The target is a minimum direct gap of 0.768 eV for GaB2PN2 (I-4m2), with an accepted deviation of 0.006 eV. The required biaxial strain in the (001) plane is found from a series of PBEsol calculations in VASP. No setting other than -1.2, 0, +1.2 and +2.4 % can be used in a run.

The first run is made at 0 % and gives 0.802 eV. With the value too high and the direction unknown, the next run is placed at −1.2 %, where 0.764 eV is found. The target is thereby met within the tolerance, so no further runs are made.